## Going through crystals that contain selenium to match a volume per atom

Let's search 12 crystals that contain selenium for one whose volume per atom comes to 26.87 Å³, within 0.40 Å³, calculating one candidate at a time with SCAN in VASP 6.6.1. For every candidate, we already know the mean atomic mass, listed here:

| candidate | mean atomic mass (u) |
|---|---|
| SnSeS (Imma) | 77 |
| Mg2Cd2Te3Se (R3m) | 92 |
| KNbSe3 (cubic perovskite) | 74 |
| Zn4Se3S (P-6m2) | 66 |
| NbBiSe4 (Cm) | 103 |
| Cd2TeSe (P-4m2) | 108 |
| Ca2Mg4Se3S3 (P2/m) | 43 |
| Ca3SeS2 (P-6m2) | 44 |
| HfCrCuSe4 (P2/m) | 87 |
| Cd2SeS (R3m) | 84 |
| Sc2GeSe (R-3m) | 60 |
| Hg3Se2S (P3m1) | 132 |

Earlier results for crystals that contain selenium show that those with a higher mean atomic mass mostly have a larger volume per atom, so we use that to choose.

The search opens with Ca3SeS2, with a volume per atom of 24.37 Å³. The result lies below the target. The next candidate therefore has a higher mean atomic mass, namely Sc2GeSe at 60 u, and gives 20.80 Å³. Here the rule of thumb fails, since Sc2GeSe ends up further from the target, so something besides the mean atomic mass plays a part. As the last result is too low, NbBiSe4, with a higher mean atomic mass (103 u), was calculated next and gave 27.15 Å³. Here we have it: this crystal is the one we wanted.